## Tuning the Debye temperature of Ga2CuPSe2 (I-4m2) by share of Se replaced by S

For Ga2CuPSe2 (I-4m2), the share of Se replaced by S that gives a Debye temperature of 367.0 K, within 3.0 K, is sought with PBEsol calculations in the unnamed plane-wave code. Only the settings 0, 25, 50, 75 and 100 % are available for runs.

The first run, at 0 %, gives 318.3 K.

The first run used the extreme setting and gave a value that is too low, so only settings on one side remain. The next is 25 %, which gives 332.4 K.

A straight line through the last two runs reaches the target at about 86 %. The nearest available setting, 75 %, gives 365.2 K.

This is within tolerance. Result: 365.2 K at 75 %, after three runs.